This section describes how I searched for the biaxial strain in the (0001) plane at which the mean nearest-neighbour distance of LiAlSn2O6 (R3) equals 1.9906 Å within 0.0020 Å, with calculations at the PBEsol level in SIESTA. Only -1.2, 0, +1.2 and +2.4 % can be used as settings.

At 0 %, the first calculation yields 1.9774 Å.

I found the value to be too low. As stretching a crystal usually moves its atoms apart, the next setting to try was +1.2 %, and it gave 1.9893 Å. The value is within the tolerance, so the search was complete after two runs.